Which of these 11 crystals that contain tungsten reaches a formation energy of −1.26 eV/atom (within 0.02 eV/atom)? We check one candidate after another with PET-OMat-S calculations in UPET 0.3.1.

We start from the mean nearest-neighbour distance of the candidates, which earlier calculations have already provided.

```
candidate           mean nearest-neighbour distance (Å)
Ti4CrWN6 (C2/m)                                    2.09
Ta3W5 (Pmmm)                                       2.78
CoW4P (P4/mcc)                                     2.50
TiAl6W (P4/mmm)                                    2.70
Zr3Al2W3C4 (P-3m1)                                 2.30
NbW2 (P-3m1)                                       2.79
TaW3N4 (P-3m1)                                     2.19
IrW (Pmma)                                         2.74
TaW5N6 (Cm)                                        2.20
Ti2W2Si3Ge (Pmm2)                                  2.62
W3MoSi8 (P2/m)                                     2.61
```

To choose among the candidates, we lean on earlier results for crystals that contain tungsten. In those, a larger mean nearest-neighbour distance mostly came with a higher formation energy.

First up is Ta3W5, with a formation energy of −0.08 eV/atom.

To bring the value down, we choose a crystal with a smaller mean nearest-neighbour distance, namely Ti4CrWN6 (2.09 Å). The result is −1.25 eV/atom.

This crystal meets the target of −1.26 eV/atom within the tolerance, and the search ends.